## Tuning the density of In4CuAg3 (Pmm2) through the biaxial strain in the (001) plane

Which biaxial strain in the (001) plane brings the density of In4CuAg3 (Pmm2) to 8.274 g/cm³, give or take 0.004 g/cm³? The answer comes from PBE calculations in VASP. At present, the runs are limited to -0.75, 0, +0.75 and +1.5 %.

A first calculation at 0 % yields 8.246 g/cm³.

The value so far is too low. Since stretching a crystal usually lowers its density, the next run uses −0.75 %, which gives 8.275 g/cm³. With the target of 8.274 g/cm³ met within the tolerance, the search ends.